The aim here is to find the biaxial strain in the (0001) plane at which TiCdN2 (R-3m) has a density of 7.079 g/cm³ to within 0.010 g/cm³. We address this with PBEsol in Quantum ESPRESSO. Runs are available at -0.8, 0, +0.8 and +1.6 % and at no other settings.

A first run at 0 % returns 7.007 g/cm³.

The value so far is too low. Since stretching a crystal usually lowers its density, the next run moved to -0.8 %, which gave 7.079 g/cm³.

That result lies within the tolerance, and no further runs were needed. The search took two runs in total.